**ZrHf3O8 (I-42m) and the strain along [001] under uniaxial stress needed for a target band gap**

To find where the band gap of ZrHf3O8 (I-42m) comes to 4.08 eV, within 0.02 eV, we vary the strain along [001] under uniaxial stress and calculate each setting with PW91 in SIESTA 5.4.2. The atomic positions and cell shapes are relaxed beforehand with PBEsol. We can compute the crystal only at -3, -2, -1 and 0 %.

The first run, at 0 %, gives 4.42 eV. The search starts at an extreme setting, and the value there is too high. That leaves only one direction to go. Setting -1 % comes next and yields 4.33 eV. A linear estimate from the last two results points to about -3.8 %. We run the closest setting, -3 %, and get 4.08 eV. That meets the target of 4.08 eV within the tolerance, so no further runs are needed.